# The work function of films with (100) faces and the choice of one crystal to match a target

Using PBEsol in CP2K 2026.2, we calculated the work function of one candidate at a time, looking among 9 films with (100) faces for a value of 3.949 eV within 0.060 eV.

Earlier calculations had given the mean nearest-neighbour distance for every candidate. These values are collected in the following table.

```
candidate	crystal structure	film	mean nearest-neighbour distance (Å)
LiAlBr4(100)	Cmmm	4.2 Å	2.559
Y2Pd2Pb(100)	P4/mbm	11.6 Å	2.843
RuB2(100)	Pmmn	7.1 Å	1.888
Ge2Sn3Sb5(100)	–	15 Å, Ge at the surface	2.968
Al5Ag(100)	C2/m	21.2 Å	2.828
RuO2(100)	P4_2/mnm	4.5 Å	1.900
NiCuAgSn(100)	Pmn2_1	8.7 Å	2.592
In(100)	I4/mmm	13.4 Å	3.239
CaPd2SbAs(100)	–	9 Å, Sb at the surface	2.624
```

For films with (100) faces, earlier results indicated that a larger mean nearest-neighbour distance mostly went with a smaller work function. We used this to choose among the candidates.

A first run was made for Ge2Sn3Sb5(100), giving 4.480 eV. Being too high, the result led to the choice of In(100), a crystal with a larger mean nearest-neighbour distance of 3.239 Å, which yielded 3.974 eV. The value was close enough to 3.949 eV, and the search stopped with this crystal.